To establish the volume per atom that gives Be (Pm-3m) a pressure of 9.2 GPa (tolerance 0.9 GPa), a series of revPBE calculations was performed with the unnamed plane-wave code. Runs are available at 9.231, 9.651, 10.071, 10.49, 10.91, 11.329 and 11.749 Å³ and at no other settings.

The first run was performed at 10.91 Å³ and gave -2.6 GPa. The next setting, 9.651 Å³, was selected on physical grounds: the value so far was too low, and a smaller volume means a higher pressure. This run gave 7.1 GPa. A linear estimate based on the last two runs places the target near 9.38 Å³. We therefore calculated at 9.231 Å³, the closest available setting, and obtained 11.7 GPa. No setting met the tolerance. The target of 9.2 GPa lies between the results for 9.231 Å³ and 9.651 Å³, which are neighbouring settings, but neither result is close enough. The nearer of the two is 9.651 Å³, with 7.1 GPa, and linear interpolation between them places the target at about 9.46 Å³.

All of the runs discussed so far are collected in the following table, in the sequence in which they were performed.

| volume per atom (Å³) | pressure (GPa) |
|---|---|
| 10.91 | -2.6 |
| 9.651 | 7.1 |
| 9.231 | 11.7 |